To find a crystal with a density of 6.781 g/cm³, within 0.300 g/cm³, candidates from a set of 15 crystals that contain vanadium are calculated one by one. The calculations use r2SCAN in VASP.

For every candidate, the mean atomic mass is already known. It is given in the following table.

| candidate | structure | mean atomic mass (u) |
|---|---|---|
| VPt8 | I4/mmm | 179.1 |
| V6WN7 | R-3 | 42.0 |
| Rb2NbVO6 | Fm-3m | 41.1 |
| TaV2 | cubic Laves | 94.3 |
| VAlCo2 | P4/mmm | 48.9 |
| VMnAlB2 | C2/m | 30.9 |
| Ta3Nb4VN8 | Cm | 67.3 |
| TaVS5 | Cmmm | 56.0 |
| VMnCuF6 | P4_2nm | 31.5 |
| V6Bi3Sb | R3m | 105.4 |
| V2W2Si5Ge3 | Pm | 69.0 |
| ZrVF6 | Fm-3m | 32.0 |
| VTlAgF6 | F-43m | 53.0 |
| TiV3Co8 | P-4m2 | 56.0 |
| V2O5 | Pbam | 26.0 |

Among crystals that contain vanadium, earlier results suggest that a higher mean atomic mass mostly goes with a higher density. The search uses this to choose the next candidate.

1. TiV3Co8 is calculated first, with a result of 7.772 g/cm³.
2. That is above the target. The next candidate therefore has a lower mean atomic mass: VAlCo2, at 48.9 u, which gives 6.939 g/cm³.

With this result the search is complete. It took two runs in total.